The question is which of 10 crystals of four elements has an effective hole mass of 0.170 mₑ, within 0.010 mₑ. The effective hole mass is calculated with HSE06 in the unnamed code, one candidate at a time. The crystal structures were relaxed beforehand with r2SCAN, not with the method used for these values.

Here are the minimum direct gaps of the candidates, taken from calculations done before:

| candidate | minimum direct gap (eV) |
|---|---|
| CdAg2GeSe4 (I-42m) | 0.846 |
| AlGaSbAs (P3m1) | 0.369 |
| ZnAg2GeTe4 (I-4) | 0.872 |
| Al5AsP3N (R3m) | 0.711 |
| Al6SbAs3P2 (P3m1) | 1.206 |
| Al3SbAsP (P3m1) | 1.381 |
| GaIn4As2P3 (Imm2) | 0.956 |
| La2MgHfO6 (R-3) | 6.340 |
| Al4CdAs4Se (R3m) | 2.383 |
| GaAuSnS4 (I-4) | 1.878 |

A rule of thumb from earlier work on crystals of four elements: where the minimum direct gap is larger, the effective hole mass is mostly larger. This guides the choice here. For CdAg2GeSe4, the first one tried, the effective hole mass is 0.239 mₑ. Too high. A smaller minimum direct gap should help, so AlGaSbAs is next, with a minimum direct gap of 0.369 eV, and it gives 0.173 mₑ. So this crystal is the one, found after two runs.